The task is to find, among 14 indium-doped crystals, one with a substitution energy within 0.300 eV of 8.011 eV. Each candidate requires a separate PBE calculation in Quantum ESPRESSO 7.5.

The distance to the site's neighbours of each candidate is known from earlier calculations and is listed below.

| candidate | crystal structure | defect | mean distance to neighbours (Å) |
|---|---|---|---|
| La2SnPbO6 | R-3 | In-doped, cell of 40 atoms | 2.46 |
| ZnCdHgS3 | P3m1 | In-doped, +2% biaxial strain in the (0001) plane, cell of 24 atoms | 2.59 |
| KLaTi2O6 | Amm2 | In-doped, cell of 30 atoms | 2.15 |
| ZrHfSi2O8 | I-4m2 | In-doped, cell of 48 atoms | 1.98 |
| ZnBe4Pd | F-43m | In-doped, cell of 24 atoms | 2.67 |
| Al2CdTe4 | I-4 | In-doped, cell of 35 atoms | 2.98 |
| Zn2HgS3 | P6_3mc | In-doped, cell of 36 atoms | 2.52 |
| SiGeSn2 | R3m | In-doped, cell of 28 atoms | 2.73 |
| TiN | rock salt | In-doped, cell of 32 atoms | 2.21 |
| TaSiC2 | P3m1 | In-doped, +1.5% biaxial strain in the (0001) plane, cell of 32 atoms | 2.21 |
| GaAl3N4 | Pmc2_1 | In-doped, cell of 32 atoms | 2.11 |
| PdIr2 | I4/mmm | In-doped, cell of 27 atoms | 2.78 |
| ZnHg2Te3 | C2 | In-doped, cell of 24 atoms | 2.90 |
| Si5GeN8 | Pm | In-doped, cell of 28 atoms | 2.03 |

Among indium-doped crystals, a larger distance to the site's neighbours has in earlier results mostly gone with a lower substitution energy. The choice of candidates follows this rule.

In-doped KLaTi2O6 is calculated first. Its substitution energy is 6.704 eV. Since the value lies below the target, In-doped ZrHfSi2O8 is chosen for its smaller distance to the site's neighbours of 1.98 Å. It yields 7.881 eV. This crystal is the one sought, and the search ends after two runs.